At what biaxial strain in the (10-10) plane does the mean nearest-neighbour distance of Ti2SiC (R-3m) reach 2.2870 Å, within 0.0005 Å? Calculations with RPBE in SIESTA 5.4.2 answer this. The choice of setting is limited to -0.75, 0, +0.75 and +1.5 %.

The first setting tried is 0 %. It yields 2.2855 Å.

So far the result is too low. We know that stretching a crystal usually moves its atoms apart. That points to +0.75 %, which gives 2.2867 Å.

The target is met at +0.75 %, with 2.2867 Å. That took two runs in total.